Identifying a crystal with a chosen effective hole mass among crystals of space group Pmn2_1

Among 11 crystals of space group Pmn2_1, the aim is an effective hole mass of 1.802 mₑ (tolerance 0.080 mₑ). Candidates are calculated one by one using PBE in Quantum ESPRESSO 7.5. For each candidate, the band gap is known from earlier calculations and is listed below.

| candidate | band gap (eV) |
|---|---|
| LiAgF2 | 1.25 |
| CdPbSe2 | 0.95 |
| TaNbS5 | 0.96 |
| MgMnTe2 | 0.63 |
| In2PCl | 0.46 |
| In2TeS | 1.12 |
| ZrGeO4 | 1.80 |
| LiAgH2 | 1.74 |
| NbVO5 | 1.81 |
| TaNbO5 | 2.22 |
| TiSiO4 | 1.68 |

Guided by earlier results for crystals of space group Pmn2_1, in which the effective hole mass is mostly larger where the band gap is larger, the search proceeds accordingly.

We start with CdPbSe2, which gives 0.535 mₑ. The result falls short of the target. We turn to LiAgH2, whose band gap is larger at 1.74 eV, and obtain 0.392 mₑ. The rule of thumb fails for LiAgH2, whose result moved away from the target. The band gap alone does not decide the outcome. To raise the result, the search moves to a larger band gap with TaNbO5 (2.22 eV), which gives 2.317 mₑ. Too high: the next candidate needs a smaller band gap. NbVO5, at 1.81 eV, yields 2.361 mₑ. Contrary to the expected trend, NbVO5 moves the result away from the target. The band gap is clearly not the whole story. To lower the result, the search moves to a smaller band gap with ZrGeO4 (1.80 eV), which gives 1.866 mₑ. The search concludes with this crystal, which matches the target.